Which pressure gives W2SeS3 (P3m1) a minimum direct gap of 1.51 eV within 0.01 eV? Calculations with LDA in GPAW answer this. Runs are restricted to 0, 1.5, 3 and 4.5 GPa, with no intermediate settings possible.

We start at 4.5 GPa and obtain 1.63 eV.

Since the first run, at the extreme setting, came out too high, the search can only move in one direction. 3 GPa comes next and gives 1.59 eV.

The last two runs, joined by a straight line, point to about 0.0 GPa. At 0 GPa, the nearest setting available, the result is 1.51 eV.

That matches the target of 1.51 eV within the tolerance, and the search stops here.

All runs described above are listed below in the order they were made.

| pressure (GPa) | minimum direct gap (eV) |
|---|---|
| 4.5 | 1.63 |
| 3 | 1.59 |
| 0 | 1.51 |